Exercise: find the thickness of a film with (111) faces for which the work function of Pt (fcc) equals 5.690 eV to within 0.003 eV. We use PBE, as implemented in PySCF 2.15.1. All crystal structures had been optimized with PBEsol before the calculations. The calculations are limited to the settings 6.8, 11.4, 15.9 and 20.5 Å.

Step 1: run at 20.5 Å. The value is 5.682 eV. A first result below the target at the outermost setting leaves only one direction open. The search therefore turns to 11.4 Å and finds 5.703 eV. The target lies between the results at 11.4 Å and 20.5 Å. So we try 15.9 Å, which lies between them. It gives 5.690 eV. This lies within the tolerance, so we are done.